Among 14 crystals of four elements, one with an elastic constant C44 of 73.06 GPa, within 3.00 GPa, is sought. Calculations use PBEsol in VASP, for one candidate at a time. For each candidate, the volume per atom is known from earlier work. The table collects these results.

| candidate | structure | volume per atom (Å³) |
|---|---|---|
| PtSn3SeS7 | R3m | 23.0 |
| Zr2HfCN2 | P-3m1 | 12.0 |
| AlGa2PN2 | P3m1 | 13.7 |
| ZrHfN2F2 | P-4m2 | 11.2 |
| Cs2AlAgF6 | Fm-3m | 16.2 |
| MgZnCd2O4 | P-4m2 | 13.9 |
| ZnBe3Se2S2 | R3m | 16.8 |
| NaInCd2Se4 | I-42m | 29.2 |
| In4Sb2AsP | R3m | 30.6 |
| Ba2ZrPbO6 | P4/mmm | 15.2 |
| Al2InSbP2 | I-4m2 | 24.8 |
| AlGa2InAs4 | P-42m | 24.1 |
| ZnCd3SeS3 | R3m | 24.1 |
| BaTaSbO6 | F-43m | 13.9 |

Earlier work on crystals of four elements shows a trend. A larger volume per atom mostly comes with a lower elastic constant C44. The next candidate is chosen with this in mind.

1. For In4Sb2AsP, the first candidate, the elastic constant C44 is 20.44 GPa.
2. Too low. The next candidate should have a smaller volume per atom. PtSn3SeS7, at 23.0 Å³, gives 27.30 GPa.
3. The result is too low. We turn to a smaller volume per atom and choose ZnBe3Se2S2 (16.8 Å³). It yields 42.45 GPa.
4. Since the result is too low, Zr2HfCN2 comes next. Its volume per atom of 12.0 Å³ is smaller. The calculation gives 197.89 GPa.
5. A linear estimate from the last two results points to a volume per atom near 15.9 Å³. The closest remaining candidate is Cs2AlAgF6 (16.2 Å³). Its result is 19.30 GPa.
6. A straight line through the last two results puts the target at a volume per atom of about 14.9 Å³. Of the crystals left, Ba2ZrPbO6 comes nearest, with 15.2 Å³. It gives 71.11 GPa.

This is the crystal that was looked for. The search took six runs.